## Worked exercise: setting the density of Bi3SbTe3S3 (Cm) through the share of S replaced by Se

Using PET-MAD-S 1.6+D3(BJ) in UPET, we searched for the share of S replaced by Se at which the density of Bi3SbTe3S3 (Cm) equalled 6.75 g/cm³ within 0.02 g/cm³. Only 0, 33.3, 66.7 and 100 % were open to calculation, so the answer had to be chosen from among these values.

The first run, at 66.7 %, gave 7.09 g/cm³.

Too high, but one run alone did not reveal which way to move. A run at 33.3 % followed and gave 6.90 g/cm³.

From the last two runs, a linear estimate put the target at about 7 %. The nearest setting we could use was 0 %. It gave 6.76 g/cm³.

The value was within the tolerance of the target, which ended the search.

Each of the runs above appears in the table below, listed in the order of calculation.

```
share replaced (%)  density (g/cm³)
66.7                           7.09
33.3                           6.90
0                              6.76
```